For Fe2Co3Ni2Pd (Pmm2), we seek the shear strain between [001] and [010] that yields a mean nearest-neighbour distance of 2.4889 Å to within 0.0020 Å, by means of EAM calculations in LAMMPS. No settings other than 0, +1.2, +2.4 and +3.6 % were included in the calculations.

An initial run at 0 % yields 2.5097 Å. With the extreme setting yielding an excessive value in the first run, the remaining candidates all lie on a single side. The subsequent calculation at +1.2 % returns 2.5009 Å. From a linear estimate through the last two points, the target should lie at roughly +2.8 %. At +2.4 %, the closest available setting, we obtain 2.4882 Å. The target is reproduced within the tolerance, and the search terminates at this point.